**Finding the strain along [0001] under uniaxial stress that sets the minimum direct gap of Si3Ge (P3m1)**

Target: a minimum direct gap of 0.64 eV ± 0.01 eV for Si3Ge (P3m1). Setting varied: strain along [0001] under uniaxial stress. Method: PBE in GPAW. All calculations used structures relaxed beforehand with r2SCAN. Runs are available only at -1.5, -1, -0.5 and 0 %.

Run 1 at -0.5 %: 0.73 eV.

The value exceeds the target. With a single point the direction is unknown, so the next run is at -1 %, giving 0.69 eV.

From the last two runs, a straight line places the target at roughly -1.62 %, so the nearest available setting, -1.5 %, is run next and gives 0.64 eV.

This meets the target of 0.64 eV within the allowed deviation. No further runs are needed.